**Control of lattice parameter a in LiAlSi (half-Heusler) by pressure**

We determine, with r2SCAN calculations in GPAW, the pressure that brings the lattice parameter a of LiAlSi (half-Heusler) to 5.75 Å within 0.01 Å. Calculations are available only at 0, 2.5, 5, 7.5 and 10 GPa.

The first run, at 5 GPa, gives 5.80 Å. So far the value is too high. The next setting, 7.5 GPa, is chosen on the side indicated by the fact that pressure usually shortens the lattice parameters, and it gives 5.74 Å.

The target value 5.75 Å is reached within the tolerance, which ends the search. Interpolating between the runs gives about 7.08 GPa for exactly 5.75 Å.